## Bi2Se3 (Pnma): volume per atom as controlled by share of Se replaced by S

Using PBEsol in VASP, the share of Se replaced by S was adjusted from run to run to bring the volume per atom of Bi2Se3 (Pnma) to 26.8 Å³, within 0.2 Å³. The available settings are limited to 0, 33.3, 66.7, 83.3 and 100 %.

Run 1 is at 83.3 % and gives 24.8 Å³.

This is too low, and a single run does not show which direction to take, so a second run is made at 33.3 %. It gives 26.7 Å³. The value is accepted, being within the tolerance, and the search ends.